Calculations with PET-OMat-S in UPET determine at which strain along [0001] under uniaxial stress the density of LuSc2AlO6 (P-6m2) comes to 5.36 g/cm³ within 0.01 g/cm³. The available settings are limited to -3, -1.5, 0, +1.5 and +3 %.

The search begins at 0 %, which gives 5.28 g/cm³. So far the result is too low. From physics, stretching a crystal usually lowers its density. This points to -3 %, and the run gives 5.36 g/cm³. The search therefore ends after two runs, since the result falls within the tolerance.